### Finding the biaxial strain in the (001) plane that gives Ag3As (Pmm2) a chosen mean nearest-neighbour distance

In this search, the setting that changes is the biaxial strain in the (001) plane, and the goal is a mean nearest-neighbour distance of 2.8741 Å for Ag3As (Pmm2), within 0.0030 Å. All runs use PET-MAD-S 1.6 in UPET. Only the following settings can be computed: -2, -1, 0, +1 and +2 %.

Starting at −1 %, the calculation returns 2.8427 Å. It is known that stretching a crystal usually moves its atoms apart. Because the result obtained so far is too low, the next run uses +1 %, and it yields 2.8745 Å. That result lies within the tolerance, and the search ends here, after two runs. The runs also allow an interpolated estimate: exactly 2.8741 Å at about +0.97 %.